### Which strain along [001] under uniaxial stress gives Mg2Si (antifluorite) the uniaxial stress we want?

At which strain along [001] under uniaxial stress does the uniaxial stress of Mg2Si (antifluorite) reach −1.71 GPa, within 0.30 GPa? I answer this with PBEsol calculations in Quantum ESPRESSO. You can choose among -3, -1.5, +1.5 and +3 %, since these are the settings at which runs can be done.

I start at +3 % and get 3.20 GPa. The current result is too high. I use the fact that more stretching needs more tensile stress to choose the side, and run −1.5 %. The result is −1.66 GPa. That is close enough to −1.71 GPa, and the search ends.